Crystals of space group R3: selection by formation energy

The search covers 13 crystals of space group R3, with the goal of a formation energy of −1.64 eV/atom to within 0.10 eV/atom. Candidates are calculated one by one with r2SCAN as implemented in VASP 6.6.1. For each candidate, the mean nearest-neighbour distance has already been calculated. These values are given in the table that follows.

| candidate | mean nearest-neighbour distance (Å) |
|---|---|
| Mg2TiSiO6 | 1.85 |
| NaFeBi2O6 | 2.09 |
| GaCuSn2O6 | 2.01 |
| CsCdAs3O6 | 1.90 |
| ZrHf3WMoN6 | 2.23 |
| K6NbVSe8 | 2.71 |
| Ni4P3S5 | 2.17 |
| Pd4Bi4Te3Se | 2.75 |
| MgCdWGeO6 | 1.95 |
| Ti2FeNiO6 | 1.92 |
| Ag6AsPS6 | 2.31 |
| KLiTaNbO6 | 2.00 |
| Cd6Se5S | 2.61 |

The choice is guided by earlier results for crystals of space group R3, in which a larger mean nearest-neighbour distance was mostly accompanied by a higher formation energy. Starting with K6NbVSe8, the search obtains a formation energy of −1.28 eV/atom. Because the last result is too high, the search moves to a crystal with a smaller mean nearest-neighbour distance, namely Cd6Se5S (2.61 Å). The result is −0.76 eV/atom. With Cd6Se5S, the result moves away from the target rather than toward it. The mean nearest-neighbour distance is evidently not all that counts, and further candidates are needed. Since the result is above the target, a crystal with a smaller mean nearest-neighbour distance is chosen next. This is Ag6AsPS6, whose mean nearest-neighbour distance is 2.31 Å, and its result is −0.17 eV/atom. Here the rule of thumb fails: Ag6AsPS6 moves the result away from the target. The mean nearest-neighbour distance alone cannot predict the outcome, so the search proceeds. Since the result is above the target, a crystal with a smaller mean nearest-neighbour distance is chosen next. This is Mg2TiSiO6, whose mean nearest-neighbour distance is 1.85 Å, and its result is −3.12 eV/atom. A straight line fitted to the previous two results reaches the target at a mean nearest-neighbour distance of about 2.08 Å. Of those not yet calculated, NaFeBi2O6 (2.09 Å) comes nearest and yields −1.38 eV/atom. A linear estimate from the last two results suggests a mean nearest-neighbour distance of roughly 2.05 Å. The closest remaining candidate is GaCuSn2O6 (2.01 Å), which yields −1.58 eV/atom. That result is within the tolerance, so this is the crystal that was sought.